## The share of Ge replaced by C at which SiGe4Sn3 (P-43m) reaches a target volume per atom

Runs with PET-OMat-S in UPET 0.3.1 are used to determine the share of Ge replaced by C at which SiGe4Sn3 (P-43m) has a volume per atom of 24.133 Å³, within 0.700 Å³. The settings open to calculation are limited to 0, 25, 50, 75 and 100 %.

Starting at 0 %, the result is 27.808 Å³. With the first result too high at an end of the range, only one side of the settings was left to try. Setting 25 % came next and yielded 23.903 Å³. As this is within the tolerance around the target, the search ends.